At what biaxial strain in the (001) plane does TiO2 (P4_2/mnm) attain a density of 4.157 g/cm³, to within 0.006 g/cm³? Calculations with PET-OMat-S in UPET are used to answer this. Within this study, a crystal can be evaluated at -1, -0.5, 0, +0.5 and +1 % only.

The initial setting is 0 %. This gives 4.131 g/cm³. So far the value is too low. It is known that stretching a crystal usually lowers its density. The search therefore moves to −0.5 %, and the result is 4.159 g/cm³. This is within the tolerance around the target, and no further runs are needed. The search required two runs in total. An interpolation between runs places the exact value of 4.157 g/cm³ at approximately −0.464 %.